The biaxial strain in the (001) plane at which HfTiO4 (I-4m2) reaches a target density

Which biaxial strain in the (001) plane yields a density of 6.295 g/cm³ (within 0.006 g/cm³) for HfTiO4 (I-4m2)? We answer with r2SCAN calculations in GPAW. The set of possible settings consists of 0, +0.8, +1.6 and +2.4 % and nothing in between.

The first run, at +1.6 %, gives 6.222 g/cm³. The current result is too low. We use the fact that stretching a crystal usually lowers its density and choose +0.8 % as the next setting. This run gives 6.260 g/cm³. A straight line through the last two runs reaches the target at about +0.06 %. The nearest available setting, 0 %, gives 6.296 g/cm³. We accept this result, since it falls within the tolerance around the target 6.295 g/cm³. The search ends after three runs.